The aim is the biaxial strain in the (001) plane giving AlInAsP (Pmm2) a volume per atom of 22.970 Å³, within 0.050 Å³, found by PBEsol calculations in VASP. The runs are restricted to -4.5, -3, -1.5 and 0 %.

Run one, at 0 %, gives 24.026 Å³.

The result is too high, and because stretching a crystal usually gives it more volume, the correction points toward -3 %. The run there gives 23.336 Å³.

A linear estimate places the target at about -4.6 %. The run at the nearest setting, -4.5 %, yields 22.959 Å³.

This is within the tolerance of the target, and the search ends.

A complete list of the runs, in the order made, follows.

```
strain (%)  volume per atom (Å³)
0                         24.026
-3                        23.336
-4.5                      22.959
```